Among 9 crystals of space group I4/mmm, we search for a lattice parameter a of 4.130 Å, with a tolerance of 0.030 Å. The lattice parameter a is calculated for one candidate after another, with r2SCAN+rVV10 in the unnamed plane-wave code.

The mean atomic mass of each candidate is already known. It is listed below.

| candidate | mean atomic mass (u) |
|---|---|
| SrO2 | 39.87 |
| Ba2HfO4 | 73.88 |
| Sr2Sb | 99.00 |
| TiAl3 | 32.20 |
| HgF | 109.79 |
| LaC2 | 54.31 |
| NbAl3 | 43.46 |
| ZrH2 | 31.08 |
| CeC2 | 54.71 |

Among crystals of space group I4/mmm, a higher mean atomic mass mostly goes with a larger lattice parameter a. This is known from earlier results. It guided my choice.

1. We start with SrO2. The result is 3.524 Å.
2. The value is too low, so the next crystal needs a higher mean atomic mass. We try Ba2HfO4 (73.88 u) and get 4.151 Å.

That matches the target of 4.130 Å within the tolerance. The search ends with this crystal.